Screening crystals that contain arsenic for a target mean nearest-neighbour distance

This workflow searches 14 crystals that contain arsenic for a mean nearest-neighbour distance of 2.1936 Å, accepting results within 0.0200 Å. Each candidate is calculated in turn with PBE in CP2K.

The candidates, with their known values of mean atomic mass, are as follows.

```
candidate            mean atomic mass (u)
In5As4P (R3m)                          90
RuOsAs4 (P2/m)                         98
B2SbAs (P-4m2)                         55
In7As2P3N2 (Imm2)                      77
La2Al2GaAs (Imm2)                      79
B3BiSbAs (P3m1)                        73
Al2InBi2As (Cm)                       110
Al2Ga3InSb4As2 (Cm)                    85
Ga4SbAs3 (P3m1)                        78
AlBAs2 (Cm)                            47
AlGaIn2AsP3 (Pmm2)                     62
AlAs (NiAs type)                       51
Al2In5SbAs6 (Imm2)                     86
AlIn3Sb3As (Pm)                       101
```

The search draws on a trend seen in earlier results for crystals that contain arsenic, where a higher mean atomic mass mostly comes with a larger mean nearest-neighbour distance. The first candidate is Ga4SbAs3, with a calculated mean nearest-neighbour distance of 2.5248 Å. The result lies above the target. We therefore move to a lower mean atomic mass and try AlAs (51 u), which gives 2.6543 Å. The rule of thumb fails for AlAs, whose result lies further from the target. The mean atomic mass alone does not decide the outcome, and the search carries on. As the value exceeds the target, a crystal with a lower mean atomic mass is chosen next. This is AlBAs2, at 47 u, and the result is 2.1761 Å. The value is close enough to 2.1936 Å, so this is the crystal required.